The aim here is to find the biaxial strain in the (001) plane at which the mean nearest-neighbour distance of TiO2 (I4_1/amd) reaches 1.8966 Å within 0.0020 Å, using WC calculations in GPAW. Runs are available at -3, -2, -1 and 0 % and at no other settings, which means the setting in question can only be one of these.

Starting at 0 %, the calculation gives 1.9324 Å. It is known that stretching a crystal usually moves its atoms apart. With the current value too high, this pointed the search toward -1 %, and the run there gave 1.9197 Å. From a straight line through the last two runs, the target should be reached at about -2.8 %. The next run is therefore made at -3 %, the nearest setting available, and gives 1.8969 Å. Since the value is within the tolerance, the search ends at this run, having used three runs in total.